Calculations with PET-OMat-S+D3(BJ), run in UPET, can tell us at which biaxial strain in the (0001) plane the mean nearest-neighbour distance of MgCl2 (R-3m) comes to 2.5121 Å, within a tolerance of 0.0020 Å. It helps to keep in mind that the calculations cover just 0, +1, +2 and +3 %, and nothing beyond these settings.

The first run, at +2 %, gives 2.5230 Å.

With the current result too high, physics offers a clear hint: stretching a crystal usually moves its atoms apart. Following that hint, the search moves to +1 %, which gives 2.5127 Å. The target of 2.5121 Å has now been reached closely enough, and the search finishes after two runs.